The density of PtSn2Se6 (P-3m1) was to be brought to 6.94 g/cm³, within 0.01 g/cm³, by choice of the strain along [11-20] under uniaxial stress. The runs used PET-MAD-S 1.6+D3(BJ) in UPET 0.3.1. Only the settings -2.4, -1.2, 0, +1.2 and +2.4 % were available for the runs.

At 0 %, the first run gave 6.88 g/cm³. So far the value had been too low. It is known that stretching a crystal usually lowers its density. On that basis -2.4 % was chosen next, and it gave 6.94 g/cm³. This was within the tolerance, and the search ended after two runs.